Aim of this series: the pressure giving Sc2SeO2 (I4/mmm) a band gap of 1.97 eV within 0.01 eV, found from runs with HSE06 in the unnamed plane-wave code. The calculations started from structures already relaxed with PBEsol. Runs were possible only at 0, 5, 10 and 15 GPa.

The series began at 0 GPa, with a result of 1.91 eV.

The first run had used a setting at one end of the range, and its result was too low. Only settings on one side were left, so 5 GPa came next. It gave 1.97 eV. The result lay within the tolerance, so the search stopped there.